For Si (diamond), the share of Si replaced by Ge giving a longitudinal speed of sound of 5.4 km/s, within 0.2 km/s, was sought. The runs used SevenNet-l3i5 in SevenNet. Runs were available for 0, 25, 50, 75 and 100 %, and only for these.

The search began at 50 %, which gave 5.9 km/s. Since the result was too high and a single run gave no direction, a second run followed at 25 %. The result was 6.9 km/s.

The previous step led away from the target, so a run at 75 %, on the opposite side, followed, giving 5.1 km/s. No setting met the tolerance. The target of 5.4 km/s lay between the results for the neighbouring settings 50 % and 75 %, but neither was close enough. The closest was 75 %, with 5.1 km/s, and a straight line between the two results reached the target at about 66 %.